# Search among crystals of space group P-4m2 that contain carbon for a given formation energy

A crystal with a formation energy of 0.35 eV/atom (tolerance 0.04 eV/atom) is sought among 10 crystals of space group P-4m2 that contain carbon. Each candidate is calculated in turn, using PET-MAD-S 1.6 in UPET.

For reference, the mean nearest-neighbour distance of each candidate, known from previous calculations, is tabulated here.

```
candidate    mean nearest-neighbour distance (Å)
Ca3Hf3Ge2C2                               2.4460
TiSiC2                                    1.9364
WSiC2                                     1.9250
Ca3Hf3Pb2C2                               2.5122
Ca3Hf3Cd2C2                               2.5046
TiSnC2                                    2.0939
GeC3                                      1.7224
SiSn2C                                    2.3362
Ca3Hf3Sn2C2                               2.4971
Ca3Hf3Si2C2                               2.4392
```

Among crystals of space group P-4m2 that contain carbon, earlier results indicate that a larger mean nearest-neighbour distance mostly goes with a lower formation energy. The choice of candidates was guided by this.

The search begins with TiSiC2, which gives -0.21 eV/atom. To raise the value, GeC3 is calculated (mean nearest-neighbour distance 1.7224 Å, smaller): 0.84 eV/atom. Too high. Next is WSiC2, whose mean nearest-neighbour distance is larger (1.9250 Å). Result: 0.36 eV/atom. This crystal is the one sought, and the search ends here.